This memo tracks a search through 9 crystals of space group C2/m for a density of 4.9 g/cm³, within 0.2 g/cm³. Each candidate is run separately with PBE in GPAW.

Here is the known mean atomic mass for every candidate.

```
candidate  mean atomic mass (u)
MnH4Br2O2                 27.86
KCrF3                     29.62
CdSbS2Br                  75.64
BiS2                      91.03
Mg4HfSiO8                 30.84
HfTi2SnS8                 54.12
LuAlO3                    49.99
TaP2                      80.97
BaSrGa8                   78.27
```

For crystals of space group C2/m, earlier results point to a trend: the mean atomic mass and the density mostly rise together. So a higher mean atomic mass suggests a higher density, and we pick accordingly. The first candidate is MnH4Br2O2, and its density comes out at 2.9 g/cm³. The result is below target, so a higher mean atomic mass is called for. HfTi2SnS8 has 54.12 u and comes out at 4.1 g/cm³. Linear estimate from the last two results: a mean atomic mass of about 71.63 u. Among the candidates left, CdSbS2Br is closest (75.64 u) and gives 4.9 g/cm³. This is the crystal we were looking for, so the search stops after three runs.